The task is to find the share of Hf replaced by Ti at which ZrHf3O8 (Amm2) has a lattice parameter b of 7.144 Å, to within 0.040 Å. The calculations use PBEsol in VASP 6.6.1. The runs were limited to 0, 33.3, 66.7 and 100 %, and any answer has to be chosen from among these settings.

The first run, at 66.7 %, gives 6.946 Å. Too low so far. A second point is needed to see the direction, and the run at 33.3 % gives 7.032 Å.

Going on in the same direction, the next calculation is at 0 %. It gives 7.120 Å. This is close enough to 7.144 Å to stop, after three runs in total.